Finding a target maximum zone-centre phonon frequency without LO shift among crystals of space group P-6m2

The question is which of 11 crystals of space group P-6m2 comes within 20 cm⁻¹ of a maximum zone-centre phonon frequency without LO shift of 582 cm⁻¹. Calculations with MACE-MPA-0 in MACE 0.3.16 check one candidate at a time.

Earlier calculations supply the mean nearest-neighbour distances listed here for all candidates.

| candidate | mean nearest-neighbour distance (Å) |
|---|---|
| LaScIn2O6 | 2.19 |
| Ni2Pd2SiGe | 2.46 |
| Ba2TlPCl2 | 3.28 |
| AlCo2Cu | 2.49 |
| Ni3Ag3Sn2 | 2.77 |
| La2CuP2Se | 2.57 |
| BaPbP | 3.10 |
| GaNi3Bi | 2.44 |
| Ni2Pt2SiGe | 2.47 |
| Al2InCuO4 | 1.96 |
| Th2AlAu3 | 2.91 |

Earlier results for crystals of space group P-6m2 show a trend: as the mean nearest-neighbour distance grows, the maximum zone-centre phonon frequency without LO shift mostly falls. This trend steers the choice of the next candidate.

For La2CuP2Se, the first candidate, the calculation gives 429 cm⁻¹. That is too low, so the next candidate has a smaller mean nearest-neighbour distance: LaScIn2O6, at 2.19 Å. It gives 577 cm⁻¹. That is within the tolerance, so this crystal is the one sought. The search stops here.